Worked example: searching crystals of space group R-3 that contain arsenic for a target formation energy

Our goal is a crystal with a formation energy of −0.428 eV/atom, allowing 0.090 eV/atom either way. There are 8 crystals of space group R-3 that contain arsenic to choose from, and each calculation, done with PBEsol in VASP 6.6.1, covers one of them. To guide the choice, we use the mean atomic mass, which is known for all candidates:

\begin{tabular}{lr}
\hline
candidate & mean atomic mass (u) \\
\hline
Li16Ta2As8O & 40 \\
AgAsS2 & 62 \\
CsAsF6 & 40 \\
TlAsF6 & 49 \\
AsTe3H & 92 \\
CuAsC2O6 & 26 \\
LiAsO3 & 26 \\
RbAsF6 & 34 \\
\hline
\end{tabular}

To choose the next candidate, we use a trend from earlier results for crystals of space group R-3 that contain arsenic: where the mean atomic mass is higher, the formation energy is mostly higher too.

1. As a first try we take TlAsF6. The calculated formation energy is −2.146 eV/atom.
2. Since the result is too low, AsTe3H comes next. Its mean atomic mass of 92 u is higher. The calculation gives 0.229 eV/atom.
3. Since the result exceeds the target, the next candidate has a lower mean atomic mass. This is AgAsS2 (62 u), which gives −0.126 eV/atom.

The search ends without finding a suitable crystal. By our rule and the values computed so far, the mean atomic mass should lie between 49 u and 62 u, yet none of the remaining candidates falls there. The closest result was for AgAsS2, which gave −0.126 eV/atom.